### Finding a crystal of the desired minimum direct gap among crystals of space group Cm

We looked for a crystal with a minimum direct gap of 1.95 eV, within 0.06 eV, among 10 crystals of space group Cm. Each candidate was calculated in turn with LDA in GPAW. Relaxation of the crystal structures had been carried out earlier, with PBE+D3(BJ).

The mean atomic mass of each candidate was already known and is listed in the following table.

```
candidate,mean atomic mass (u)
Ga6Se5S,70.4
Al6Se5S,49.1
Ga4N3Cl3,42.7
In6Se5S,93.0
W3MoSe3S5,87.1
MgPbBr2Cl2,77.0
W3MoSe2S6,83.1
WMo3S8,60.7
Al2GaInSe6,71.2
PtSn2Se4S2,90.3
```

In choosing among the candidates, use was made of earlier results for crystals of space group Cm: those with a higher mean atomic mass had mostly shown a smaller minimum direct gap.

1. The first crystal calculated was Al2GaInSe6. Its minimum direct gap came out at 0.55 eV.
2. As the value was below the target, Al6Se5S was calculated next, having a lower mean atomic mass, 49.1 u. It gave 1.50 eV.
3. Since the result was too low, the search moved to Ga4N3Cl3, a crystal with a lower mean atomic mass of 42.7 u. Its value was 1.93 eV.

This crystal was therefore the one sought, and the search ended after three runs.